The task is to find, among 13 crystals that contain cobalt, a crystal whose volume per atom is 6.09 Å³ within 0.20 Å³. Each candidate is calculated in turn with PBEsol, using VASP.

Each candidate's mean atomic mass is available in advance, and the values are set out below.

```
candidate   structure  mean atomic mass (u)
Co2Pd       CdI2 type                 74.76
CoPd3      Cu3Au type                 94.55
CoO         NiAs type                 37.47
CoSi           P6/mmm                 43.51
CoSi2          I4/mcm                 38.37
CoH         rock salt                 29.97
ScCoC        P4_2/mmc                 38.63
CoNiO2         P4/mmm                 37.41
CoW3            Fm-3m                152.61
ZnCo2       CdI2 type                 61.08
CoSi        CsCl type                 43.51
Co2Si           P-3m1                 48.65
CoSn           P6/mmm                 88.82
```

We are guided by earlier results for crystals that contain cobalt: within this group, a higher mean atomic mass mostly goes with a larger volume per atom.

We begin with ZnCo2, and its volume per atom is found to be 11.16 Å³. To bring the value down, we move to CoH, whose mean atomic mass of 29.97 u is lower. Its result is 6.07 Å³. This is the crystal that meets the target of 6.09 Å³, and we stop after two runs.